## Matching a wanted band gap among crystals that contain lithium

Among 15 crystals that contain lithium, I looked for a band gap of 4.3 eV to within 0.2 eV, calculating one candidate at a time with r2SCAN in the unnamed plane-wave code. Each candidate's mean atomic mass was available before the search:

```
candidate	structure	mean atomic mass (u)
NaLiGa8	C2/m	58.8
LiAl3Ag2Te6	P31m	89.1
Li2PdS2	Immm	36.9
LiGaSeS	I2_12_12_1	46.9
SrLi2Ta2S7	I4/mmm	57.3
Li2NbVO6	R-3	25.4
CaLi2Ag3	P-3m1	62.9
Li3VO4	Pmn2_1	17.0
LiHf2	I4/mmm	121.3
Cs2LiYCl6	Fm-3m	57.4
LiCuO	I4/mmm	28.8
KLiNb2O6	R3	32.8
LiNbAgSbO6	R3	42.5
Li3TlTe3	Pm-3m	86.9
LiPbP	P4_2/mmc	81.7
```

For crystals that contain lithium, earlier results show a clear tendency: a higher mean atomic mass mostly comes with a smaller band gap. I let this guide the choice. First up is KLiNb2O6, with a band gap of 3.3 eV. Since the value is too low, I chose Li3VO4, with a mean atomic mass of 17.0 u, which is lower. The result is 4.4 eV. This is the crystal I was looking for, and the search ends after two runs.